## Search over biaxial strain in the (001) plane for the mean nearest-neighbour distance of SiGe (zinc blende)

Target for SiGe (zinc blende): mean nearest-neighbour distance of 2.378 Å, tolerance 0.001 Å. The setting varied is biaxial strain in the (001) plane. Calculations use Tersoff in LAMMPS. We can compute at -2.4, -1.6, -0.8 and 0 %, and at no setting in between.

The first calculation, at 0 %, returns 2.400 Å. As stretching a crystal usually moves its atoms apart, a value that is too high calls for a step toward −1.6 %. That run gives 2.385 Å. Straight-line estimate: −2.35 %. Next run at −2.4 %, the nearest available, returns 2.378 Å. That meets the target of 2.378 Å within tolerance. Search closed after three runs.